# CaZn3O4 (Amm2): finding the biaxial strain in the (010) plane that gives the wanted strain normal to the plane

I looked for the biaxial strain in the (010) plane that gives CaZn3O4 (Amm2) a strain normal to the plane of -1.243 %, allowing 0.200 % either way. The calculations use PBEsol in VASP. The available runs cover -2, -1, +1 and +2 % and nothing in between.

My first calculation is at +2 %. It gives -2.280 %. With the value too low, I used what is known from physics: a crystal that is stretched in a plane usually gets thinner across it. That pointed me to -1 %, and the run gave 1.141 %. From a straight line through the last two runs I expect the target near +1.1 %, so I go to +1 %, the closest available. The result is -1.140 %. That is within the tolerance, so I ended the search here after three runs.